## Among crystals that contain germanium, a crystal with the right minimum direct gap

Calculations with AM05 in VASP, one candidate at a time, are used to find which of 8 crystals that contain germanium has a minimum direct gap of 1.1 eV, allowing 0.1 eV. The table below gathers the volume per atom of each candidate, taken from earlier calculations.

```
candidate              volume per atom (Å³)
HfGeSO2 (P4/mmm)                       16.4
SiGe7 (Pmm2)                           22.8
Ge2CO6 (C222)                          13.4
Ba2ZrGeO6 (P4/mmm)                     13.4
ScAuGe (half-Heusler)                  19.8
Si5Ge (Pmma)                           20.5
Si7Ge (Pmm2)                           20.4
Si2GeSnO8 (Imm2)                        9.4
```

Earlier results for crystals that contain germanium offer a useful guide: among them, a larger volume per atom mostly goes with a smaller minimum direct gap. That pattern shapes the choice of which candidate to try.

1. The first candidate is Ge2CO6, and its minimum direct gap comes out at 3.1 eV.
2. The value lies above the target. A larger volume per atom is needed, and SiGe7, with 22.8 Å³, gives 0.3 eV.
3. Drawing a straight line through the two latest results suggests a volume per atom of roughly 20.1 Å³. The nearest remaining candidate is Si7Ge, at 20.4 Å³, which yields 0.6 eV.
4. A straight line through the last two results puts the target at a volume per atom of about 16.4 Å³. Of the crystals left, HfGeSO2 comes closest with 16.4 Å³, and it gives 1.0 eV.

HfGeSO2 meets the target with 1.0 eV, after four runs.